Calculations with optB88-vdW in Quantum ESPRESSO are used to determine the biaxial strain in its plane at which NbO2 (single layer) reaches a mean nearest-neighbour distance of 2.088 Å, allowing a deviation of 0.001 Å. Calculations are available only at -0.5, 0, +0.5 and +1 %, so the answer can be given only in terms of these settings.

At 0 %, the initial run produces 2.083 Å. The present value is too low. Given that stretching a crystal usually moves its atoms apart, the appropriate step is towards +1 %, and the run at that setting returned 2.093 Å. Drawing a straight line through the two most recent runs places the target at roughly +0.50 %, so the next run is made at the nearest available setting, +0.5 %, and gives 2.088 Å. Since this agrees with the target of 2.088 Å within the tolerance, no further runs are needed.